# Tuning of the mean nearest-neighbour distance of VBO3 (R-3c) by biaxial strain in the (0001) plane

The biaxial strain in the (0001) plane at which the mean nearest-neighbour distance of VBO3 (R-3c) reaches 1.516 Å within 0.001 Å is sought. It is determined by PBE calculations with VASP 6.6.1. The settings available for runs are limited to -1, -0.5, 0, +0.5 and +1 %.

Starting at 0 %, the result is 1.519 Å. It is known that stretching a crystal usually moves its atoms apart. With the current value too high, -1 % was therefore chosen next, and 1.514 Å was obtained. From a straight line through the last two results, the target is expected at about -0.60 %. The run at -0.5 %, the nearest possible, gives 1.516 Å. With 1.516 Å at -0.5 %, the 1.516 Å target is reached after three runs.

Listed below are all of the runs mentioned, in the order in which they were performed.

| strain (%) | mean nearest-neighbour distance (Å) |
|---|---|
| 0 | 1.519 |
| -1 | 1.514 |
| -0.5 | 1.516 |